The aim is to find the share of As replaced by Si at which the lattice parameter b of W2As3 (C2/m) reaches 3.2903 Å, within 0.0020 Å. This is determined by a series of PET-OMat-S calculations in UPET 0.3.1. Calculations are available only at the following settings: 0, 5.56, 8.33 and 16.67 %.

A first calculation is made at 0 % and returns 3.3204 Å.

The first run lay at the limit of the available settings, and its value is too high. Of the settings left, 5.56 % is taken next. The result is 3.3113 Å.

A straight line through the last two results reaches the target at about 18.4 %. The nearest available setting, 16.67 %, gives 3.2902 Å.

This agrees with the target of 3.2903 Å within the tolerance, and the search ends after three runs.